The question considered here is which of 12 crystals of space group Pnma reaches a mean nearest-neighbour distance of 3.026 Å to within 0.040 Å. Calculations in the chgnet package with CHGNet 0.3.0 address it, candidate by candidate. The mean atomic mass of each candidate is already known and is listed in the following table.

```
candidate,mean atomic mass (u)
ScCoSi,44.0
TiSi,38.0
ScBiO3,60.4
RhGe,87.8
PdGe,89.5
TiSO5,22.8
YNi,73.8
NiSi,43.4
MnP,43.0
LaScO3,46.4
LiV2O5,23.6
GeTe,100.1
```

For crystals of space group Pnma, previous results suggest that the mean atomic mass and the mean nearest-neighbour distance tend to rise together: those with a higher mean atomic mass mostly have a larger mean nearest-neighbour distance. This serves as a guide in the present search.

The calculation for ScBiO3, taken first, gives 2.165 Å.

This value is too low, so a crystal with a higher mean atomic mass is considered next: GeTe, whose mean atomic mass is 100.1 u. It gives 3.012 Å.

With this result, the crystal sought has been found, the target of 3.026 Å having been met after two runs.